A search over the strain along [0001] under uniaxial stress for a target band gap of Mg2ZnO3 (P-3m1)

This search targets a band gap of 2.771 eV (within 0.010 eV) for Mg2ZnO3 (P-3m1) by varying the strain along [0001] under uniaxial stress. All runs use PBEsol in FLEUR. Before these calculations, I relaxed the crystal structures with a different method, PBE. For this question I was limited to 0, +1, +2 and +3 %.

A first calculation at 0 % results in 2.835 eV. My first result, obtained at one limit of the settings, exceeded the target. With only one direction left to explore, I ran +1 % next and obtained 2.767 eV. This matches the target of 2.771 eV within the tolerance, so I stopped the search after two runs. By interpolation between the runs, a value of exactly 2.771 eV corresponds to roughly +0.94 %.